# Searching among crystals that contain aluminium for a chosen formation energy

Which of these 12 crystals that contain aluminium has a formation energy of -3.564 eV/atom, within 0.100 eV/atom? To find out, we calculate the formation energy candidate by candidate, with LDA in VASP. From earlier calculations, the volume per atom of each candidate is already known. The values are listed below.

| candidate | volume per atom (Å³) |
|---|---|
| ScAlO3 (C2/m) | 10.10 |
| LaAlO3 (P-6m2) | 15.99 |
| YAl5N6 (R3) | 11.23 |
| TaNbCr2Al2C2 (P3m1) | 12.35 |
| Nb3AlNiMo3 (Pmm2) | 15.14 |
| Al5Ni2 (R-3m) | 13.59 |
| AlNiWMo (F-43m) | 13.71 |
| Mg3Al4 (C2/m) | 18.19 |
| AlCo2W (P4/mmm) | 11.66 |
| V2AlRe (Heusler) | 13.34 |
| Al2Te3 (Cc) | 30.45 |
| Al2CuRu (P4/mmm) | 12.78 |

In earlier results for crystals that contain aluminium, crystals whose volume per atom is larger mostly have a formation energy that is higher. This gives us a reasonable order in which to try the candidates.

1. The calculation for V2AlRe comes first and gives -0.202 eV/atom.
2. That lies above the target, so we look for a smaller volume per atom. The choice is YAl5N6, whose volume per atom is 11.23 Å³, and the result is -1.678 eV/atom.
3. The result is above the target. We therefore choose a candidate with a smaller volume per atom, namely ScAlO3 at 10.10 Å³, and obtain -3.615 eV/atom.

This crystal is the one we were looking for, so the search ends here.